We look for the strain along [001] under uniaxial stress that gives CoNiSi2 (P2_1) a volume per atom of 10.462 Å³, to within 0.005 Å³. Each run is an LDA calculation in CP2K. We may pick from -1, 0, +1 and +2 %. No other setting can be run.

We start at +1 %. The result is 10.534 Å³.

Here the result is too high. It is known that stretching a crystal usually gives it more volume. Following this, we try 0 %. It yields 10.499 Å³.

Draw a straight line through the last two results. It hits the target at about -1.1 %. We run the nearest setting, -1 %, and get 10.464 Å³.

Close enough. The target of 10.462 Å³ is reached, and the search ends after three runs.